For ZnS (zinc blende), we need the strain along [001] under uniaxial stress at which its volume per atom comes to 19.69 Å³ within 0.01 Å³. We find it with PET-MAD-S 1.6 runs in UPET 0.3.1. Only the settings -2, -1, 0, +1 and +2 % are available for runs.

We start at -1 % and obtain 19.53 Å³. The value so far is too low. Since stretching a crystal usually gives it more volume, the next run uses 0 %, which gives 19.58 Å³. A straight line through the last two runs reaches the target at about +2.2 %. The nearest available setting is +2 %, which gives 19.68 Å³. Target reached: +2 % gives 19.68 Å³, using three runs in total.

The following table gives each run in turn, from first to last.

| strain (%) | volume per atom (Å³) |
|---|---|
| -1 | 19.53 |
| 0 | 19.58 |
| 2 | 19.68 |